The question considered here is which of 10 crystals of space group P3m1 has a volume per atom of 28.85 Å³, within 0.80 Å³. The volume per atom is calculated for one candidate at a time with PBE in VASP.

Each candidate is listed below with its mean atomic mass, a quantity already known:

```json
[
  {"candidate": "ZrHfSnS6", "mean atomic mass (u)": 64.5},
  {"candidate": "AlIn5Sb4N2", "mean atomic mass (u)": 93.0},
  {"candidate": "Sr2In2SnPb", "mean atomic mass (u)": 121.8},
  {"candidate": "GaInCuAgO4", "mean atomic mass (u)": 52.5},
  {"candidate": "Zr4Ta2CN5", "mean atomic mass (u)": 67.4},
  {"candidate": "MnCoPt", "mean atomic mass (u)": 103.0},
  {"candidate": "LaInS3", "mean atomic mass (u)": 70.0},
  {"candidate": "MgSnAs2", "mean atomic mass (u)": 73.2},
  {"candidate": "NbCdSb2", "mean atomic mass (u)": 112.2},
  {"candidate": "MgZnCdTe3", "mean atomic mass (u)": 97.5}
]
```

For crystals of space group P3m1, previous results indicate that the volume per atom is mostly larger where the mean atomic mass is higher. The choice of the next candidate is based on this trend. Starting with MnCoPt, one obtains a volume per atom of 13.52 Å³. This is too low, so a crystal with a higher mean atomic mass is taken next: Sr2In2SnPb, whose mean atomic mass is 121.8 u. It gives 33.88 Å³. According to a linear estimate, a mean atomic mass of approximately 117.2 u should meet the target. The nearest of the remaining crystals is NbCdSb2, whose mean atomic mass is 112.2 u, and the calculation gives 28.21 Å³. Since this result is within the tolerance, the crystal in question is the one looked for.